Finding the biaxial strain in the (110) plane that gives GaN (zinc blende) a target density

This search looks for the biaxial strain in the (110) plane that brings the density of GaN (zinc blende) to 6.21 g/cm³, to within 0.02 g/cm³, using PBEsol calculations in VASP 6.6.1. Runs are available only at the following settings: -1.2, 0, +1.2 and +2.4 %.

The initial run is made at 0 % and gives 6.12 g/cm³. The result is too low, and because stretching a crystal usually lowers its density, the search moves to −1.2 %. This run gives 6.22 g/cm³. The target of 6.21 g/cm³ is met within the tolerance after two runs.